At what strain along [111] under uniaxial stress does the uniaxial stress of Fe3O4 (Fd-3m) come to -2.16 GPa, give or take 0.20 GPa? This search answers the question with CHGNet 0.3.0 calculations run in the chgnet package. Runs are available at -2.4, -1.2, +1.2 and +2.4 % and at no other settings.

The first run, at +1.2 %, gives 0.19 GPa.

The value obtained so far is too high. Since more stretching needs more tensile stress, the next run uses -2.4 %, which gives -3.39 GPa.

Fitting a straight line through the last two runs, we expect the target near -1.2 %. The closest setting available is -1.2 %, and there the result is -2.22 GPa.

That is within the tolerance, and the search stops here, after three runs in total.